The question is this. At what biaxial strain in the (001) plane does the density of CdAsTe3 (C2/m) reach 6.40 g/cm³, within 0.02 g/cm³? We answer it with PBE+D3(BJ) calculations in GPAW. Bear in mind that the runs are limited to -3, -2, -1 and 0 %.

The first run is at −2 %. It gives 6.35 g/cm³. So far the value is too low. Since stretching a crystal usually lowers its density, the search moves to −3 %. The result is 6.44 g/cm³. Settings −3 % and −2 % sit next to each other. Their results lie either side of 6.40 g/cm³. Neither falls within the tolerance. The best available is −3 %, at 6.44 g/cm³. Drawing a line between the two results gives about −2.6 %.